To find a crystal with a band gap of 1.3 eV (tolerance 0.1 eV) among 10 films that contain aluminium, we calculated candidates individually with PBEsol in Quantum ESPRESSO 7.5.

Earlier calculations provide the mean nearest-neighbour distance for every candidate, as given below.

```
candidate       crystal structure                     film  mean nearest-neighbour distance (Å)
Al2Co(11-20)            CdI2 type                    4.1 Å                               2.3660
NbAlO4(100)                  C2/m                    5.8 Å                               1.8421
AlIn3N4(11-20)               P3m1                    3.4 Å                               1.9483
AlGaO3(100)                  C2/m                    5.8 Å                               1.8405
NbAl2(001)                      –  12 Å, Nb at the surface                               2.8100
AlIn2P3(010)                   Cc                   18.2 Å                               2.4139
AlBN2(010)                     Cm                    4.1 Å                               1.5665
Al3Co(11-20)                 R-3m                    8.4 Å                               2.4638
AlIn2As3(100)               I-4m2                    4.2 Å                               2.5061
ZnAl4Cu(100)                 I422                    6.1 Å                               2.4918
```

Among films that contain aluminium, a larger mean nearest-neighbour distance has mostly gone with a smaller band gap in earlier results. The search was guided by this relation. For AlIn2P3(010), the first candidate, the calculated band gap is 1.1 eV. The result falls short of the target. Moving to a smaller mean nearest-neighbour distance, we calculated Al2Co(11-20) (2.3660 Å) and obtained 0.0 eV. For Al2Co(11-20), the value departs from the target despite the rule of thumb, showing that the mean nearest-neighbour distance is not all that matters. We proceeded with the search. With the value below the target, we turned to AlIn3N4(11-20), whose mean nearest-neighbour distance is smaller at 1.9483 Å, giving 1.3 eV. Since its value matches the target of 1.3 eV within the tolerance, this crystal is the one that was looked for.